We search for the share of S replaced by Te that brings the lattice parameter a of PbS (rock salt) to 5.824 Å, within 0.030 Å, using LDA calculations in CP2K 2026.2. Only the settings 0, 25, 50, 75 and 100 % are accessible to the calculations.

Starting at 25 %, the result is 5.964 Å. This lies above the target. To find the direction, a second run is made at 75 %, which gives 6.237 Å. The wrong direction was taken. On the other side, 0 % gives 5.805 Å. This lies within the tolerance, and the search is complete.